**A search over thickness of a hydrogen-capped film with (110) faces for the wanted ionisation energy of SiC (zinc blende)**

The goal is an ionisation energy of 6.24 eV for SiC (zinc blende), within 0.01 eV. We look for the thickness of a hydrogen-capped film with (110) faces that gives it. The runs use PBE0@PBE in GPAW. The structures were relaxed beforehand. That was done with PBEsol. The catch is that runs exist for 4.6, 6.2, 7.7 and 9.3 Å and for nothing in between.

First try: 7.7 Å. That gives 6.10 eV.

Too low. With only one point, the direction is unclear. A second run at 4.6 Å gives 6.24 eV.

That result falls inside the tolerance. The search ends here, with two runs in total.